Shear strain between [100] and [010] and the minimum direct gap of ScAlGa2N4 (Pm)

For ScAlGa2N4 (Pm), the shear strain between [100] and [010] is varied until the minimum direct gap lies within 0.010 eV of 4.478 eV. The minimum direct gap at each setting is calculated with GLLB-SC in GPAW 26.7.0. Lattice parameters and atomic positions were fixed at the values from an r2SCAN relaxation. Runs are available only at 0, +2.25, +4.5 and +6.75 %.

A first calculation at +6.75 % yields 4.221 eV. The starting run, at the edge of the range, returned a value below the target. This leaves settings on a single side. The run with +2.25 % follows and yields 4.428 eV.

The step helped but did not suffice. At 0 %, further along, the result is 4.472 eV. This meets the target of 4.478 eV within the allowed deviation. No further runs are needed.